### Determination of the pressure that gives GePBr (P6_3mc) a prescribed volume per atom

The aim is to establish the pressure for which the volume per atom of GePBr (P6_3mc) lies within 0.09 Å³ of 21.88 Å³. To this end, runs at several settings were made with rev-vdW-DF2 in VASP 6.6.1. Only the settings 0, 1, 2 and 3 GPa are accessible to calculation.

The search begins at 1 GPa, where the value obtained is 22.34 Å³.
The next run uses 2 GPa and gives 21.84 Å³. This setting was chosen because the value so far was too high, and pressure lowers the volume per atom.
It agrees with the target of 21.88 Å³ within the tolerance, which concludes the search.
An interpolation between the runs places the exact value of 21.88 Å³ at approximately 1.92 GPa.